Which of 10 crystals of space group P3m1 that contain nitrogen has a band gap of 1.07 eV within 0.10 eV? To answer this, candidates were calculated one after another using PBE as implemented in VASP 6.6.1.

Earlier calculations provide the volume per atom for every candidate. These values are collected in the following table.

```json
[
  {"candidate": "Al5GaN6", "volume per atom (Å³)": 10.81},
  {"candidate": "Mg5SnN2", "volume per atom (Å³)": 17.27},
  {"candidate": "Al2InN3", "volume per atom (Å³)": 12.35},
  {"candidate": "TaZnAl2N4", "volume per atom (Å³)": 11.93},
  {"candidate": "ScAl7N8", "volume per atom (Å³)": 11.08},
  {"candidate": "AlGa2N3", "volume per atom (Å³)": 11.39},
  {"candidate": "AlGa5N6", "volume per atom (Å³)": 11.57},
  {"candidate": "ScAl3N4", "volume per atom (Å³)": 11.14},
  {"candidate": "ScTl2PtN3", "volume per atom (Å³)": 15.75},
  {"candidate": "AlSi2N", "volume per atom (Å³)": 15.44}
]
```

Among crystals of space group P3m1 that contain nitrogen, a larger volume per atom has in earlier results mostly gone with a smaller band gap. The selection of candidates was guided accordingly. The first calculation, for ScTl2PtN3, yields a band gap of 0.04 eV. The value lies below the target. The next candidate, AlSi2N, has a smaller volume per atom of 15.44 Å³ and yields 0.00 eV. For AlSi2N, the value departs from the target instead of approaching it. The volume per atom alone therefore does not account for the trend. Since the result is too low, a candidate with a smaller volume per atom was selected, namely Al2InN3 (12.35 Å³), which gives 1.08 eV. This crystal is therefore the one sought, and the search ends here.